We want the biaxial strain in the (001) plane at which Ti2N (I4_1/amd) has a volume per atom of 12.207 Å³, give or take 0.050 Å³. I used PBE in VASP to find it. The runs are limited to -3, -1.5, 0, +1.5 and +3 %.

At −1.5 %, the first result is 12.455 Å³. The current value is too high. The relevant fact here is that stretching a crystal usually gives it more volume. Following it, the next setting is −3 %. That run gives 12.184 Å³. This one is within the tolerance. The search is finished.